**Determination of the share of S replaced by Te required for a target maximum zone-centre vibration frequency in SiS2 (I-42d)**

The maximum zone-centre vibration frequency of SiS2 (I-42d) was calculated with SevenNet at the SevenNet-l3i5 level for several values of the share of S replaced by Te, until a value of 450.0 cm⁻¹ was reached within 3.0 cm⁻¹. Only the settings 0, 25, 50, 75 and 100 % could be sampled in the calculations.

A value of 504.1 cm⁻¹ resulted from the initial run at 0 %.

The first run sat at the edge of the available settings and exceeded the target. The search therefore moved inward to 25 %, where the result was 477.9 cm⁻¹.

A linear estimate from the previous two runs suggests 52 %. Accordingly, 50 % was chosen as the nearest available setting, yielding 456.3 cm⁻¹.

As the target had not yet been reached, the setting was moved further to 75 %, where 448.4 cm⁻¹ was obtained.

The deviation from the target of 450.0 cm⁻¹ is smaller than the tolerance, and the search was stopped at this point.